The question is which of 11 crystals with the cubic perovskite structure has a static permittivity of 15.39, within 0.50. I calculated the static permittivity one candidate at a time with PBE in VASP. I collected the band gap of the candidates from earlier calculations in this table:

```
candidate,band gap (eV)
BaLiF3,6.7
CsCaF3,6.9
CsCdF3,3.2
RbCdF3,3.1
RbMgF3,6.9
CsHgF3,0.6
KMgF3,7.0
CsMgF3,6.7
RbZnF3,3.6
KZnF3,3.6
LaAlO3,3.5
```

I chose the next candidate using a trend from earlier results: for crystals with the cubic perovskite structure, a larger band gap mostly means a lower static permittivity.

1. I started with CsMgF3, which gives 8.12.
2. That is too low. The next candidate has a smaller band gap. It is RbZnF3, at 3.6 eV, and it gives 8.90.
3. To bring the value up, RbCdF3 is chosen for its smaller band gap (3.1 eV). Result: 15.60.

That matches 15.39, so this is the crystal I was after, found in three runs.